## A screen of films that contain zinc for a chosen ionisation energy

We sought, among 10 films that contain zinc, one with an ionisation energy of 5.2 eV, within 0.1 eV. The ionisation energy was calculated for one candidate at a time, using PBEsol+D3(BJ) in SIESTA 5.4.2. Structural relaxation had been carried out beforehand with PBEsol.

Below, the candidates are listed together with their band gap, taken from earlier calculations.

```
candidate          crystal structure                     film  band gap (eV)
MgZnCd3Te5(11-20)                R3m                    4.5 Å           2.49
InGaZnO4(11-20)                  R3m                    5.0 Å           1.22
ZnCdTe2(11-20)                   R3m                    6.6 Å           1.68
ZnSnO3(0001)                     R-3                    9.4 Å           2.23
ZnSiCS(11-20)                    R3m                    6.6 Å           1.08
Zn3Hg3Te2Se4(100)                  –  11 Å, Te at the surface           0.67
Zn3Hg3Se4S2(100)                   –   11 Å, S at the surface           1.17
K4ZnAs2(11-20)                  R-3m                   11.4 Å           0.61
Mg3ZnO4(010)                    C2/m                    6.0 Å           1.59
ZnCd3Se4(010)                     Cm                    6.3 Å           2.07
```

Earlier results for films that contain zinc show that those with a larger band gap mostly have a higher ionisation energy, and this trend guided the choice of candidates.

1. For ZnCd3Se4(010), the first candidate, the calculated ionisation energy is 5.8 eV.
2. Next, Mg3ZnO4(010) was chosen for its smaller band gap of 1.59 eV, since the previous value was too high. It yields 4.5 eV.
3. Following the linear estimate of about 1.85 eV for the band gap, the next candidate was ZnCdTe2(11-20) (1.68 eV), which yields 5.3 eV.

ZnCdTe2(11-20) meets the target with 5.3 eV, after three runs.